Which biaxial strain in the (001) plane brings the volume per atom of AlGa3P4 (Amm2) to its target value

We have been determining, by calculation with PET-OMat-S in UPET, which biaxial strain in the (001) plane gives AlGa3P4 (Amm2) a volume per atom of 21.02 Å³ to within 0.03 Å³. Our runs are restricted to -1.5, -0.75, 0, +0.75 and +1.5 %, which means any answer must come from among these points.

At 0 %, the first calculation returned 20.87 Å³. The value obtained so far was too low, and since stretching a crystal usually gives it more volume, the search moved to +0.75 %, which gave 21.04 Å³. This lies within the tolerance, so the search ended here after two runs.